Sought: which of 10 crystals of space group P2/m has a band gap of 2.263 eV, within 0.090 eV. The band gap is calculated with rev-vdW-DF2 in VASP 6.6.1, one candidate at a time. Structures were relaxed beforehand with PBE, not with the method used here.

The mean atomic mass of each candidate is already known and is listed below.

| candidate | mean atomic mass (u) |
|---|---|
| Zr3GeO8 | 39.5 |
| TaNbRe2 | 161.6 |
| RhRu | 102.0 |
| GeSn3O8 | 46.4 |
| TaVRe2 | 151.1 |
| Au2PdPt | 173.9 |
| W3Mo | 161.9 |
| MgZnSi2N4 | 25.2 |
| Ti3GeO8 | 28.7 |
| Hf3GeO8 | 61.3 |

Previous results for crystals of space group P2/m indicate that a higher mean atomic mass mostly comes with a smaller band gap. Candidates were chosen with this in mind.

First candidate: Au2PdPt. Result: 0.000 eV. Below target, so the next candidate has a lower mean atomic mass: GeSn3O8 at 46.4 u, giving 0.624 eV. To bring the result up, MgZnSi2N4 is calculated next, with a lower mean atomic mass of 25.2 u. It gives 2.234 eV. With this, a crystal matching the target of 2.263 eV is identified. The search ends here.